**Which strain along [010] under uniaxial stress gives Al3CoIr2 (C2/m) the density we want**

At what strain along [010] under uniaxial stress does the density of Al3CoIr2 (C2/m) come to 10.987 g/cm³, to within 0.004 g/cm³? I looked for it with SevenNet-0, run in SevenNet 0.13.0. Any run would have to use one of -2.4, -1.2, 0, +1.2 and +2.4 %.

At -1.2 %, the first result is 11.056 g/cm³.

Right now the value is too high. Since stretching a crystal usually lowers its density, I moved to 0 %. The value there is 11.037 g/cm³.

A straight line through the last two runs reaches the target at about +3.2 %. The nearest available setting is +2.4 %, which gives 10.986 g/cm³.

This one is within the tolerance. The search is finished.